## Finding which of the films that contain indium reach a wanted ionisation energy

Among 8 films that contain indium, a crystal with an ionisation energy of 5.37 eV is sought, with a tolerance of 0.03 eV. Each candidate is calculated in turn, using r2SCAN in the unnamed code.

Earlier calculations provide the band gap of the candidates. The following table summarises them.

| candidate | crystal structure | film | band gap (eV) |
|---|---|---|---|
| AlGaIn3Sb5(11-20) | R3m | 9.0 Å | 1.0 |
| In2BAs3(100) | Imm2 | 9.8 Å | 1.0 |
| In2CuAgTe2Se2(100) | C2 | 12.2 Å | 0.9 |
| Y2Sc3In5N10(010) | – | 8 Å, Y at the surface | 0.2 |
| YGaIn2N4(010) | Cm | 5.4 Å | 0.8 |
| GaIn5N6(10-10) | P31m | 5.2 Å | 0.5 |
| GaInSb2(11-20) | P3m1 | 9.1 Å | 1.2 |
| MgGaInO4(11-20) | R3m | 8.4 Å | 2.3 |

Among films that contain indium, a larger band gap mostly goes with a higher ionisation energy, as earlier results show. The search uses this to choose the next candidate. The first candidate, Y2Sc3In5N10(010), gives 3.64 eV. Since the result is too low, GaInSb2(11-20) is chosen next for its larger band gap of 1.2 eV. It yields 4.97 eV. Being below the target, this calls for a candidate with a larger band gap. MgGaInO4(11-20), at 2.3 eV, gives 6.18 eV. The search closes here without a result. The rule that guided it, applied to the values obtained, calls for a band gap from 1.2 eV to 2.3 eV. No untried candidate lies in that range. Of the crystals computed, GaInSb2(11-20) came closest, with 4.97 eV.